# Finding the shear strain between [010] and [100] that sets the mean nearest-neighbour distance of Fe3Ni4Pd2Pt3 (Pmm2)

Which shear strain between [010] and [100] brings the mean nearest-neighbour distance of Fe3Ni4Pd2Pt3 (Pmm2) to 2.565 Å? We accept results within 0.001 Å. Each run is done with VASP at the PBE level. Only the settings 0, +1.12, +2.25 and +3.38 % are available for runs.

Starting point: 0 %. This gives 2.580 Å. Run one sat at the edge of the available settings. The value it gave was too high. So the search can only move one way from here. Next up is +2.25 %, which gives 2.570 Å.

A linear estimate from the last two points puts the target near +3.4 %. We run +3.38 %, the closest setting. It gives 2.565 Å. That is within the tolerance of the target. The search ends here.

This table gathers all runs described so far. Each row is one run, in order.

\begin{tabular}{lr}
\hline
strain (\%) & mean nearest-neighbour distance (Å) \\
\hline
0 & 2.580 \\
2.25 & 2.570 \\
3.38 & 2.565 \\
\hline
\end{tabular}